## Searching crystals that contain antimony for a target maximum zone-centre phonon frequency without LO shift

Which of the 17 crystals that contain antimony has a maximum zone-centre phonon frequency without LO shift of 298 cm⁻¹, within 20 cm⁻¹? To answer this, candidates were calculated one after another with PET-OMat-S+D3(BJ) in UPET.

Values of mean nearest-neighbour distance for each candidate, taken from earlier calculations, are listed below.

```
candidate           mean nearest-neighbour distance (Å)
GaSbSe3 (Pnma)                                     2.47
Bi2Sb2Se3S3 (R3m)                                  2.78
BiSb3Te4S2 (R3m)                                   2.91
Ga4B2Sb3As3 (P3m1)                                 2.39
Sb8Te3Se9 (Pm)                                     2.72
Al3SbAs2 (P3m1)                                    2.49
GeSnSb4Se8 (Cm)                                    2.78
TaMo2SbO11 (R3m)                                   1.80
Sb2S2IBr (Pmn2_1)                                  2.68
Al3B2SbAs4 (Cm)                                    2.27
AlIn3Sb3P (R3m)                                    2.59
Ga4In3Sb7 (R3m)                                    2.69
AlGaSbP (R3m)                                      2.44
BiSbSe2 (P3m1)                                     2.89
AlGa2Sb2As (Imm2)                                  2.57
InSb (wurtzite)                                    2.83
CaLiSb (P4/nmm)                                    2.91
```

Among crystals that contain antimony, earlier results show that a larger mean nearest-neighbour distance generally goes with a lower maximum zone-centre phonon frequency without LO shift. This trend guided the choice of candidates. The first candidate, AlGaSbP, gave a maximum zone-centre phonon frequency without LO shift of 386 cm⁻¹. To lower the value, a candidate with a larger mean nearest-neighbour distance was selected. AlGa2Sb2As, with 2.57 Å, gave 342 cm⁻¹. Joining the last two results by a straight line gives a mean nearest-neighbour distance of approximately 2.70 Å for the target. The candidate nearest to this, Ga4In3Sb7 (2.69 Å), returned 213 cm⁻¹. A straight line through the last two results places the target at a mean nearest-neighbour distance of about 2.61 Å. Of the remaining candidates, AlIn3Sb3P (2.59 Å) comes closest, and it gave 362 cm⁻¹. A linear estimate based on the two latest results puts the target near a mean nearest-neighbour distance of 2.63 Å. The nearest remaining candidate is Sb2S2IBr, with 2.68 Å, which yielded 314 cm⁻¹. As the value lies within the tolerance, this is the crystal sought, found after five runs.